# A crystal with a wanted maximum atomic spin moment among single layers

Problem: which of 9 single layers has a maximum atomic spin moment of 0.4 μB, within 0.1 μB? The maximum atomic spin moment is calculated for one candidate at a time with r2SCAN+D3(BJ) in the unnamed code.

Before starting, we collect the mean nearest-neighbour distance of each candidate from earlier calculations in a table.

```
candidate	mean nearest-neighbour distance (Å)
VMoO5	1.7064
ZrHfV2Se8	2.5655
LaNdTe6	3.1677
Nb3ReSe8	2.5623
NaTiWO4	2.0600
CuCl2	2.2779
LaNdSe6	2.8890
VBiTe3	2.8737
VSnS4	2.4337
```

To guide the choice, we use a trend from earlier results for single layers: those with a larger mean nearest-neighbour distance mostly have a larger maximum atomic spin moment.

To start, we take VSnS4, which gives 1.1 μB.

To bring the value down, NaTiWO4 is calculated (mean nearest-neighbour distance 2.0600 Å, smaller): 0.4 μB.

That result matches the target of 0.4 μB, and the search stops after two runs.